I looked for a crystal among 8 crystals that contain indium whose volume per atom is 24.023 Å³, allowing 0.200 Å³ either way, using GFN1-xTB in tblite on one candidate at a time.

Each candidate is listed with its mean atomic mass, known beforehand.

```
candidate,structure,mean atomic mass (u)
AlGa3InAs5,Imm2,73
In5As2P3,Cm,82
Al3InAsP3,Amm2,45
Al3GaInP5,R3m,42
Al5In2P7,I-4m2,42
In3AsP2,Imm2,80
Al2In5As5P2,R3m,76
Al3GaIn2P6,P-4m2,47
```

I rely on a trend seen in earlier results for crystals that contain indium: those with a higher mean atomic mass mostly have a larger volume per atom.

My first calculation is for In3AsP2. The result is 27.017 Å³.

Too high, so I move to a lower mean atomic mass and pick Al3GaIn2P6 (47 u). The result is 23.026 Å³.

To bring the value up I go to a higher mean atomic mass: AlGa3InAs5 at 73 u gives 23.811 Å³.

The value falls short, so the next candidate is Al2In5As5P2, with the higher mean atomic mass of 76 u. I get 25.374 Å³.

This entry ends the search. Judging by the computed values and the rule I followed, the target crystal would need a mean atomic mass from 73 u to 76 u. I could not find an untried candidate within those bounds. Of all results, AlGa3InAs5's 23.811 Å³ was the closest.